Which of 10 films that contain antimony has an electron affinity of 4.05 eV, within 0.02 eV? To answer this, candidates are calculated one after another using HSE03 in VASP 6.6.1. Each structure had already been relaxed with PBE, and these calculations were performed on the resulting geometries. Earlier calculations give the following values of band gap for the candidates.

| candidate | crystal structure | film | band gap (eV) |
|---|---|---|---|
| Ba3Cd2Sb4(010) | C2/m | 4.9 Å | 0.877 |
| AlIn2Sb2As(11-20) | P3m1 | 9.0 Å | 1.285 |
| Al2In2SbP3(11-20) | – | 8 Å, Sb at the surface | 1.803 |
| AlGa2SbP2(11-20) | P3m1 | 4.1 Å | 2.268 |
| GaIn2SbAs2(010) | Imm2 | 6.5 Å | 0.695 |
| In3Sb2As(100) | I-4m2 | 4.6 Å | 1.309 |
| InSb(110) | zinc blende | 18.8 Å | 0.638 |
| GaInSb2(11-20) | P3m1 | 9.1 Å | 1.320 |
| Ga2SbP(110) | Pmn2_1 | 10.7 Å | 1.347 |
| GaSb(110) | zinc blende | 8.8 Å | 0.977 |

The choice is guided by earlier results for films that contain antimony, in which a larger band gap usually accompanies a smaller electron affinity.

Al2In2SbP3(11-20) is taken first, and its electron affinity is 3.65 eV. Since the result is below the target, Ga2SbP(110) is chosen next for its smaller band gap of 1.347 eV. Its result is 3.79 eV. This is too low, so a crystal with a smaller band gap comes next: Ba3Cd2Sb4(010), whose band gap is 0.877 eV. It gives 2.60 eV. Contrary to expectation, Ba3Cd2Sb4(010) takes the value further from the target, which shows that the band gap does not determine everything. The search goes on. Since the result is below the target, InSb(110) is chosen next for its smaller band gap of 0.638 eV. Its result is 4.13 eV. A straight line through the two most recent results gives an estimated band gap of 0.650 eV for the target. GaIn2SbAs2(010), whose band gap of 0.695 eV is the nearest available, gives 4.06 eV. This is the crystal that was sought, and the search ends here.